This section determines the pressure for which AlGa2InSb2As2 (Cm) attains a lattice parameter c of 7.427 Å, to within 0.005 Å, using PBE calculations in the unnamed code. For this question, the available settings are 0, 0.5, 1 and 2 GPa. Runs at any setting in between cannot be made.

The initial run is made at 1 GPa and gives 7.402 Å. So far the value is too low. Since pressure usually shortens the lattice parameters, the next setting should lie on the side that corrects this, and 0.5 GPa was chosen. It gave 7.426 Å. The value now agrees with the target of 7.427 Å within the tolerance, and the search is complete after two runs.